We search 15 crystals of space group Cmmm for one with an effective hole mass of 0.5 mₑ, within 0.1 mₑ, and calculate each candidate in turn with PBEsol in VASP 6.6.1. For each candidate, we already know the band gap from previous calculations. The table collects these values.

| candidate | band gap (eV) |
|---|---|
| NbAlO4 | 1.423 |
| ZrHf2GeO8 | 2.421 |
| YSc2GaN4 | 0.402 |
| NbInO4 | 2.028 |
| Ag6ICl5 | 0.511 |
| Ta2O5 | 2.116 |
| CaZnO2 | 1.696 |
| NbGaO4 | 1.570 |
| Ca8Bi4SO | 0.785 |
| Ca3Ti2SnO9 | 2.475 |
| La2YTaO7 | 3.188 |
| NbTlO4 | 1.363 |
| LuTaO4 | 2.632 |
| K2YTe2F | 0.917 |
| Si3SnO8 | 3.325 |

For crystals of space group Cmmm, earlier results link a larger band gap to a larger effective hole mass in most cases, and we pick candidates accordingly. We start with NbGaO4, which gives 1.8 mₑ. Since the value is too high, we try YSc2GaN4, which has a smaller band gap (0.402 eV). It gives 0.3 mₑ. From the last two points, a straight line gave about 0.558 eV for the band gap at the target. Ag6ICl5, with 0.511 eV, was nearest among those left and gave 0.5 mₑ. That makes this crystal the one we want, and we stop here.